We seek the pressure that brings the mean nearest-neighbour distance of C (diamond) to 1.534 Å, within 0.001 Å, using r2SCAN calculations in GPAW 26.7.0. The admissible settings are 0, 3, 6, 9 and 12 GPa, and no others.

First result, at 0 GPa, is 1.540 Å.

The value is too high. Given that pressure usually brings the atoms closer together, the appropriate next setting is 6 GPa. The run with 6 GPa gives 1.534 Å.

The result lies within the tolerance around the target 1.534 Å. The search stops after two runs.